Calculations with PET-OMAD-S in UPET are performed on one candidate at a time to find which of 12 crystals that contain antimony has an elastic constant C11 of 191 GPa, within 5 GPa.

Values of the volume per atom are available from earlier calculations for all candidates and are collected in the table below.

```
candidate,structure,volume per atom (Å³)
Sc6SnB2Sb,P4/mmm,19.37
GaAlSb2,P3m1,28.82
In3Sb2P,P3m1,31.36
Al4SbAs3,P3m1,24.35
Al2SbP,P3m1,24.45
BaSrHgSb2,P3m1,34.31
ZnSnSb2,I-42d,30.95
InAlSb2,I-42d,31.67
Al2InSbAs2,P3m1,26.39
Al4SbAs2P,R3m,23.65
CoSb3,Im-3,22.70
GaCdSbS4,I-4,24.71
```

Among crystals that contain antimony, a larger volume per atom has been found in earlier results to go mostly with a lower elastic constant C11, and the selection was guided accordingly. For Al2SbP, the first crystal calculated, the elastic constant C11 comes out as 103 GPa. To raise the result, a crystal with a smaller volume per atom is selected: Sc6SnB2Sb (19.37 Å³). Its calculation yields 204 GPa. To lower the result, a crystal with a larger volume per atom is selected: CoSb3 (22.70 Å³). Its calculation yields 194 GPa. This crystal meets the target within the tolerance and is thus the one being looked for.